The target is an elastic constant C13 of 56.8 GPa, within 4.0 GPa. The candidates are 13 crystals of space group I-4m2. Each run uses r2SCAN in the unnamed code on one candidate.

Previous calculations provide the volume per atom of all candidates. The table below lists them.

| candidate | volume per atom (Å³) |
|---|---|
| ZrHfO4 | 14.18 |
| Li2ScInO4 | 10.53 |
| SrTiNiAs2 | 20.31 |
| AlCuAg2 | 15.11 |
| AlGa2P3 | 20.36 |
| LaNbSi2O8 | 11.87 |
| AlCuPt2 | 14.01 |
| TiMoC | 12.91 |
| CaCoNiSn2 | 20.42 |
| In5Bi2P3 | 30.37 |
| VMoC | 11.82 |
| LaNbSiGeO8 | 12.24 |
| In3Sb2P | 31.86 |

Among crystals of space group I-4m2, a larger volume per atom mostly goes with a lower elastic constant C13. The search uses this to pick candidates. LaNbSiGeO8 is calculated first. It gives 133.1 GPa. The target is lower than this. A larger volume per atom is needed. CaCoNiSn2, with 20.42 Å³, yields 59.0 GPa. The target of 56.8 GPa is reached within the tolerance. This crystal is the answer, found after two runs.